# Finding the biaxial strain in the (010) plane that gives Sc2AlInN4 (P2/m) the wanted volume per atom

Let's find which biaxial strain in the (010) plane brings the volume per atom of Sc2AlInN4 (P2/m) to 10.451 Å³, within 0.030 Å³. The calculations use PET-OMAD-S in UPET 0.3.1. The set of possible runs is limited to -3, -2, -1 and 0 %.

The first run, at 0 %, gives 10.841 Å³. The current value is too high. It is known that stretching a crystal usually gives it more volume. Following that, the next setting is -2 %, with a result of 10.534 Å³. Using a straight line through the two latest runs, we'd expect the target at about -2.5 %. We run the nearest setting, -3 %, and get 10.383 Å³. Neither -3 % nor -2 % gives a result within the tolerance of the goal, even though 10.451 Å³ lies between them and they are neighbours. The closer one is -3 %, which gives 10.383 Å³. Interpolating linearly between the two results, we would expect to reach the target at about -2.5 %.